# Adjustment of the density of BaTiO3 (cubic perovskite) by variation of biaxial strain in the (001) plane

At which biaxial strain in the (001) plane does BaTiO3 (cubic perovskite) attain a density of 5.81 g/cm³, within 0.01 g/cm³? The question was addressed by a series of PET-OMat-S calculations in UPET. Of all conceivable settings, runs are possible only at -1.2, 0, +1.2 and +2.4 %.

The first setting tested was 0 %, giving 5.90 g/cm³.

It is known that stretching a crystal usually lowers its density. Because the current value is too high, +1.2 % was chosen next, and it yielded 5.81 g/cm³.

The required value of 5.81 g/cm³ is reproduced within the tolerance. No further settings were tried.